The search varies the biaxial strain in the (001) plane until the minimum direct gap of AlGa5As6 (Cm) matches 0.26 eV within 0.01 eV, using PBE in GPAW. Runs are possible at -1.5, -0.75, 0 and +0.75 % only.

The first run, at −1.5 %, gives 0.49 eV. The first result, from a setting at the end of the range, lies above the target. The remaining settings all lie on one side, and the search picks −0.75 % from them. This run returns 0.44 eV. Continuing the same way, the search tries 0 %, which yields 0.38 eV. The last step moved the right way but not far enough, so the next run goes further, to +0.75 %. It gives 0.26 eV. The value falls within the tolerance of the target, which ends the search.